# A screen of crystals that contain germanium for a chosen transverse speed of sound

Among 11 crystals that contain germanium, the workflow searches for one with a transverse speed of sound of 2.344 km/s within 0.060 km/s. The transverse speed of sound is obtained from PBEsol calculations in the unnamed code, one candidate at a time. Each candidate's mean atomic mass is already known. The table below lists these values.

| candidate | structure | mean atomic mass (u) |
|---|---|---|
| HfMnIrGe | F-43m | 124.57 |
| HfGe2N4 | Cc | 54.25 |
| LaCd2Ge2 | P-3m1 | 101.80 |
| SiGeSn2O8 | P1 | 38.84 |
| CuAg3Ge4P4S4 | R3m | 58.11 |
| Ca2Ge | antifluorite | 50.93 |
| YAgGe | P-62m | 89.80 |
| Mg2SiGeN4 | I-4 | 25.67 |
| MgZnGeSnO6 | R3 | 37.70 |
| MnCoRhGe | F-43m | 72.35 |
| ReGe2 | I4/mmm | 110.49 |

In earlier results for crystals that contain germanium, the transverse speed of sound mostly falls as the mean atomic mass rises, so that a higher mean atomic mass goes with a lower transverse speed of sound. The candidates are chosen accordingly.

The first calculation is for Mg2SiGeN4. Its transverse speed of sound comes out as 4.767 km/s. To bring the value down, the next candidate should have a higher mean atomic mass. The choice is HfMnIrGe, at 124.57 u, which gives 2.330 km/s. With this result inside the tolerance, the crystal is identified, and the workflow stops after two runs.